A target work function among films with (111) faces

We searched 10 films with (111) faces for a work function of 4.0 eV within 0.1 eV, calculating one candidate at a time with PBE in VASP 6.6.1. Earlier calculations give the mean nearest-neighbour distance of each candidate:

```json
[
  {"candidate": "La3Sn(111)", "crystal structure": "Cu3Au type", "film": "5.8 Å", "mean nearest-neighbour distance (Å)": 3.3238},
  {"candidate": "Co(111)", "crystal structure": "fcc", "film": "4.1 Å", "mean nearest-neighbour distance (Å)": 2.3915},
  {"candidate": "MgCd3(111)", "crystal structure": "Cu3Au type", "film": "10.3 Å", "mean nearest-neighbour distance (Å)": 3.1433},
  {"candidate": "Zn3Ag3Au2(111)", "crystal structure": "–", "film": "10 Å, Zn at the surface", "mean nearest-neighbour distance (Å)": 2.8302},
  {"candidate": "HfRh3(111)", "crystal structure": "Cu3Au type", "film": "4.5 Å", "mean nearest-neighbour distance (Å)": 2.6465},
  {"candidate": "LaBi3(111)", "crystal structure": "Cu3Au type", "film": "8.7 Å", "mean nearest-neighbour distance (Å)": 3.4097},
  {"candidate": "Ni2Cu(111)", "crystal structure": "–", "film": "12 Å, Cu at the surface", "mean nearest-neighbour distance (Å)": 2.4843},
  {"candidate": "Sr6CaLa(111)", "crystal structure": "–", "film": "14 Å, La at the surface", "mean nearest-neighbour distance (Å)": 4.0048},
  {"candidate": "Nb2Co3Ir3(111)", "crystal structure": "–", "film": "9 Å, Co at the surface", "mean nearest-neighbour distance (Å)": 2.5534},
  {"candidate": "TeS3(111)", "crystal structure": "Im-3m", "film": "8.0 Å", "mean nearest-neighbour distance (Å)": 2.4685}
]
```

Following earlier results for films with (111) faces, in which a larger mean nearest-neighbour distance mostly came with a smaller work function, the choice is made accordingly. For Sr6CaLa(111), the first candidate, the result is 2.8 eV. Since the value is too low, we pick La3Sn(111) with its smaller mean nearest-neighbour distance (3.3238 Å) and obtain 3.0 eV. Too low. Next is Zn3Ag3Au2(111), with the smaller mean nearest-neighbour distance of 2.8302 Å, giving 4.6 eV. From a straight line through the last two points, the mean nearest-neighbour distance should be near 3.0153 Å. We choose MgCd3(111), with 3.1433 Å, and obtain 3.9 eV. The result is within tolerance, so this is the crystal sought, and the search ends after four runs.